Our aim was to locate the pressure at which YNbO4 (Cmmm) has an effective hole mass of 2.133 mₑ, allowing a deviation of 0.005 mₑ, and we did this through a series of PBEsol calculations in CP2K. Our runs are restricted to 0, 2.5, 5 and 7.5 GPa, which means any answer must come from among these points.

At 0 GPa, the first calculation returned 2.175 mₑ.

Since the first result was too high and had come from a setting at the edge of the range, every remaining candidate lay on a single side of it. The search moved to 5 GPa, and this run gave 2.097 mₑ.

From a linear estimate based on the last two runs we expected the target at about 2.7 GPa, so we ran at 2.5 GPa, the closest setting available, and obtained 2.134 mₑ.

This lies within the tolerance, so the search ended here after three runs.